Finding a target formation energy among crystals of three elements

The goal here is to find, among 12 crystals of three elements, one with a formation energy of −0.846 eV/atom, within 0.100 eV/atom. Candidates were calculated one after another with r2SCAN in GPAW.

The table below gives the mean atomic mass of each candidate, which is known beforehand.

| candidate | structure | mean atomic mass (u) |
|---|---|---|
| ZrHfN2 | R-3m | 74.43 |
| GaIr2Ge | Pmc2_1 | 131.70 |
| ZrTa2Si6 | C222 | 69.07 |
| In2SbP | P4/mmm | 95.59 |
| YOF | R-3m | 41.30 |
| Rb2Pd3Se4 | Fddd | 89.56 |
| Al8P3N5 | P3m1 | 23.68 |
| Ta6WSi7 | C2/m | 104.72 |
| RbTa2O5 | Cmmm | 65.92 |
| CsPbF3 | cubic perovskite | 79.42 |
| LuScS3 | Pnma | 63.22 |
| Cu2PdSn | P-6m2 | 88.06 |

Within crystals of three elements, the mean atomic mass and the formation energy have mostly risen together in earlier results: a higher mean atomic mass, a higher formation energy. That helps decide where to look.

A first calculation for Ta6WSi7 yields a formation energy of −0.082 eV/atom.

Since the value is too high, the next candidate should have a lower mean atomic mass. That is Rb2Pd3Se4, at 89.56 u, and it yields −0.829 eV/atom.

The search is finished: this is the crystal that was sought, found after two runs.